For Ru (hcp), we search for the pressure that gives a volume per atom of 12.75 Å³ within 0.03 Å³, using PBEsol in Quantum ESPRESSO. Runs exist only at the following settings: 0, 4, 8, 12 and 16 GPa.

A first run at 0 GPa returns 13.30 Å³.

The current value is too high, and pressure lowers the volume per atom. The search therefore continues with 8 GPa, where it finds 13.01 Å³.

A straight line through the two latest runs hits the target at roughly 15.2 GPa. At 16 GPa, the nearest available setting, the result is 12.76 Å³.

That matches the target of 12.75 Å³ within the tolerance, and the search ends after three runs.